# Finding the biaxial strain in the (100) plane that gives In6As5P (Cm) a set volume per atom

Using PBEsol in the unnamed code, we searched for the biaxial strain in the (100) plane giving a volume per atom of 26.487 Å³ for In6As5P (Cm), to within 0.060 Å³. Runs were possible only at -4.5, -3, -1.5 and 0 %.

Starting at 0 %, we obtained 27.713 Å³. -3 % came next and gave 26.939 Å³. It was chosen because the value had been too high and stretching a crystal usually gives it more volume.

A linear estimate from the last two runs put the target near -4.8 %, so we ran at -4.5 %, the closest setting available. It gave 26.514 Å³. That result lay close enough to the target of 26.487 Å³, so no further runs were made.